Using PBE in VASP 6.6.1, we calculate the elastic constant C13 of 12 crystals that contain indium one at a time until we find one at 30 GPa, within 4 GPa. Earlier calculations already give the formation energy for every candidate. These values are collected here.

| candidate | structure | formation energy (eV/atom) |
|---|---|---|
| AlInO3 | R3c | -2.23 |
| AlGaIn2S6 | P-6m2 | -0.59 |
| In3AsP2 | P3m1 | -0.23 |
| YInN2 | I4_1/amd | -0.71 |
| ZnAlInS4 | R3m | -0.73 |
| Ga2InN3 | P6_3mc | -0.21 |
| Sc2InN3 | P-3m1 | -1.16 |
| TaInS2 | P-6m2 | -0.87 |
| Mg3ZnIn2 | P-62m | -0.04 |
| AlInBi2 | P3m1 | 0.06 |
| YSc2InN4 | I4/mmm | -1.23 |
| AlInP2 | P3m1 | -0.40 |

A useful guide comes from earlier results for crystals that contain indium: where the formation energy is higher, the elastic constant C13 is mostly lower.

1. For the first candidate, YSc2InN4, the result is 115 GPa.
2. Too high. We therefore moved to a higher formation energy and took AlInBi2, with 0.06 eV/atom. It yields 18 GPa.
3. From a linear estimate through the last two points, the target corresponds to a formation energy near -0.10 eV/atom. The closest candidate left is Mg3ZnIn2, at -0.04 eV/atom, which yields 30 GPa.

This is within the tolerance, so this crystal is the one sought.